The aim is to identify which of 8 crystals that contain arsenic has a shear modulus of 38.75 GPa within 1.00 GPa. Candidates are calculated one after another with revPBE in SIESTA 5.4.2.

Below, each candidate is listed with its mean nearest-neighbour distance from earlier calculations.

```
candidate,structure,mean nearest-neighbour distance (Å)
K4HgAs2,R-3m,3.045
Al3Sb2As,Imm2,2.581
InAs,zinc blende,2.715
AlAs,wurtzite,2.500
CsHg4As3,P4/mmm,2.927
GaAs,zinc blende,2.531
Al3As2P,P3m1,2.447
Al3SbAs2,Imm2,2.540
```

For crystals that contain arsenic, it is known from earlier results that a larger mean nearest-neighbour distance is mostly accompanied by a lower shear modulus. This trend is used to select the next candidate. The calculation of Al3Sb2As is carried out first and gives 32.52 GPa. This result is below the target, so a crystal with a smaller mean nearest-neighbour distance is taken next: AlAs, whose mean nearest-neighbour distance is 2.500 Å. It gives 38.98 GPa. The search ends here, since this crystal reaches the target of 38.75 GPa within the tolerance after two runs.